We search 8 films that contain scandium for one with an ionisation energy of 3.0 eV, within 0.1 eV. Each candidate is calculated in turn with HSE03 in VASP. The structures used here come from an earlier relaxation with r2SCAN. From earlier calculations, the candidates have the following band gaps.

```
candidate,crystal structure,film,band gap (eV)
Sc3InN4(100),I4/mmm,6.8 Å,2.067
YScN2(010),C2/m,5.0 Å,0.408
Sc4AlN5(010),Immm,6.7 Å,1.337
Sc3AlN4(010),C2/m,7.7 Å,1.452
ScGaN2(11-20),P3m1,6.7 Å,2.742
Sc5InN6(100),C2/m,9.6 Å,1.380
ScCuTe2(11-20),P3m1,8.5 Å,1.600
ScOF(010),P2_1/c,7.7 Å,3.325
```

Among films that contain scandium, a larger band gap has in earlier results mostly gone with a higher ionisation energy, and we use this to pick the next candidate.

Our first choice is ScGaN2(11-20), with a result of 4.9 eV. This is too high, so we go to a crystal with a smaller band gap: YScN2(010), whose band gap is 0.408 eV. It gives 3.0 eV. So this is the crystal that matches the target of 3.0 eV, and the search ends.